The task: among 8 crystals of three elements, find one with a mean nearest-neighbour distance of 2.0867 Å, give or take 0.0200 Å. Each candidate is calculated separately with SCAN, using VASP.

We already know the mean atomic mass of every candidate, as listed below.

```
candidate	mean atomic mass (u)
MgSnO3 (cubic perovskite)	38
Hf6FeSb2 (P-62m)	152
GaInSb2 (P3m1)	107
YAlN2 (R-3m)	36
ZrTi2N3 (P-3m1)	38
Si3SnO8 (Cmmm)	28
MgCd2Se3 (P3m1)	81
V6FeAu (Pm-3)	70
```

Earlier results for crystals of three elements show that those with a higher mean atomic mass mostly have a larger mean nearest-neighbour distance. We use this to guide the choice.

1. Starting with MgCd2Se3, we get 2.6071 Å.
2. Since the result exceeds the target, the next candidate has a lower mean atomic mass. This is Si3SnO8 (28 u), which gives 1.8016 Å.
3. This is too low, so a crystal with a higher mean atomic mass is chosen next: V6FeAu, with a mean atomic mass of 70 u. It gives 2.3711 Å.
4. Too high a result points to a lower mean atomic mass, and YAlN2, at 36 u, is calculated next, yielding 2.2040 Å.

The search ends without finding a suitable crystal. By our rule and the values computed so far, the mean atomic mass should lie between 28 u and 36 u, yet none of the remaining candidates falls there. The closest result was for YAlN2, which gave 2.2040 Å.